# Finding the thickness of a film with (001) faces that gives MoSiGe (Cmcm) the wanted density of states near the Fermi level

The goal is a density of states near the Fermi level of 0.581 states/eV per atom for MoSiGe (Cmcm), within 0.004 states/eV per atom. We vary the thickness of a film with (001) faces and calculate each setting with PBE in Quantum ESPRESSO 7.5. The workflow accepts only 4.6, 7, 9.3 and 11.6 Å as settings, so the answer has to come from this list.

We start at 7 Å and get 0.717 states/eV per atom. This is too high, and one run does not show which way to go, so we try 4.6 Å next. It gives 0.770 states/eV per atom. Since that step goes the wrong way, we try 9.3 Å, on the other side, which gives 0.580 states/eV per atom. That is close enough to the target of 0.581 states/eV per atom, and the search ends.